# Searching crystals that contain barium for a wanted maximum zone-centre phonon frequency without LO shift

Task: among 11 crystals that contain barium, find one with a maximum zone-centre phonon frequency without LO shift of 704.58 cm⁻¹, within 20.00 cm⁻¹. Each candidate is calculated separately with r2SCAN in the unnamed plane-wave code.

From earlier calculations, the volume per atom is already known for each candidate:

| candidate | volume per atom (Å³) |
|---|---|
| BaTiO3 (R3m) | 13.03 |
| BaZrS3 (Pnma) | 24.78 |
| BaF2 (P-62m) | 17.75 |
| Ba3P2O8 (R-3m) | 14.73 |
| Ba2SrF6 (P-3m1) | 18.60 |
| BaPd2As2 (P4/mmm) | 22.28 |
| BaGa2 (P6/mmm) | 28.85 |
| Ba2HfTiO6 (P4/mmm) | 13.69 |
| BaCdSO (Cmcm) | 21.78 |
| BaSn2PbO6 (Amm2) | 13.92 |
| Ba2TaBiO6 (R-3) | 15.78 |

The choice is guided by earlier results for crystals that contain barium, where a lower maximum zone-centre phonon frequency without LO shift is mostly found together with a larger volume per atom.

First, Ba2SrF6 is calculated, giving 323.51 cm⁻¹. Since the result is too low, we pick a crystal with a smaller volume per atom, namely Ba2HfTiO6 (13.69 Å³), and get 706.72 cm⁻¹. The search among the candidates therefore ends with this crystal, whose result lies within the tolerance.